**Selecting among crystals of space group R3m by maximum zone-centre phonon frequency without LO shift**

The runs below search 16 crystals of space group R3m for one with a maximum zone-centre phonon frequency without LO shift of 1073.4 cm⁻¹, within 20.0 cm⁻¹. Candidates are taken in turn, and each is calculated with PET-MAD-S 1.6 in UPET.

The table below shows the volume per atom of every candidate, as known from earlier calculations.

```
candidate  volume per atom (Å³)
GaInSbN                  21.681
ZnSnSbAs                 28.254
MgGeSeS                  20.597
Si6GeC3                  13.934
Ti2Si3C5                 11.431
GaAlP2                   20.388
GaAlSb2                  29.226
In2AsN                   21.446
GeSb2P2I2                27.506
Cd2PI                    31.750
CoPdSeO                  13.809
GaAlAs2                  22.867
InCuSeS                  22.647
Hf2Mo2C3                 12.522
Ge4SeS7                  19.896
MgSiN2                   10.792
```

Since earlier results for crystals of space group R3m show that those with a larger volume per atom mostly have a lower maximum zone-centre phonon frequency without LO shift, the volume per atom served as a guide in choosing the next candidate. For GaInSbN, the first crystal tried, the result is 558.6 cm⁻¹. To bring the value up, the search turns to MgSiN2, which has a smaller volume per atom of 10.792 Å³. Its result is 1070.2 cm⁻¹. With this the search ended, since this crystal meets the target of 1073.4 cm⁻¹, after two runs in total.